**ZnCdO2 (Cm): adjusting the biaxial strain in the (001) plane to set the mean nearest-neighbour distance**

The task is to find the biaxial strain in the (001) plane that gives ZnCdO2 (Cm) a mean nearest-neighbour distance of 2.064 Å within 0.001 Å. Each run is a CHGNet 0.3.0 calculation in the chgnet package. Calculations can only be done at -1.5, -0.75, 0, +0.75 and +1.5 %.

Starting at 0 %, the result is 2.071 Å. So far the value is too high. The next setting follows from the fact that stretching a crystal usually moves its atoms apart, which points to -1.5 %. Its result is 2.064 Å. That meets the target within the tolerance, and the search ends there.